At which biaxial strain in the (001) plane does the density of Mo5Ge3 (I4/mcm) come to 9.741 g/cm³, within 0.020 g/cm³? Calculations with PET-MAD-S 1.6, run in UPET, are used to settle this. Calculations are limited to a fixed set of settings, namely -1.6, -0.8, 0, +0.8 and +1.6 %.

At +0.8 %, the starting point, the result is 9.550 g/cm³.

The value obtained so far is too low. Because stretching a crystal usually lowers its density, the search moves to -0.8 %, which gives 9.747 g/cm³. Since the result falls inside the tolerance, the search is complete after two runs.